Al4Ir3 (C2/m): the share of Ir replaced by Pt needed for a wanted volume per atom

Using PBE in the unnamed code, I look for the share of Ir replaced by Pt at which Al4Ir3 (C2/m) reaches a volume per atom of 17.40 Å³, within 0.02 Å³. Available settings: 0, 33.3, 66.7 and 100 %. Calculations at other settings are not possible.

I start at 33.3 % and obtain 17.56 Å³. Too high so far. I probe 66.7 % to see which way the value moves, and obtain 17.65 Å³.

The last step went the wrong way, so I try 0 %, on the other side. It gives 17.40 Å³. It matches the target of 17.40 Å³ within the tolerance. Search complete.